We seek the share of As replaced by P at which GaAlAs2 (P-4m2) has a Young's modulus of 120.63 GPa, within 1.00 GPa. The answer comes from PET-OMat-S calculations in UPET. The calculations can be done at 0, 25, 50, 75 and 100 % only.

A first run at 75 % gives 114.16 GPa. The value is too low. A single run gives no direction, so we try 100 %. The result is 120.43 GPa. This is close enough to the target of 120.63 GPa. The search stops here.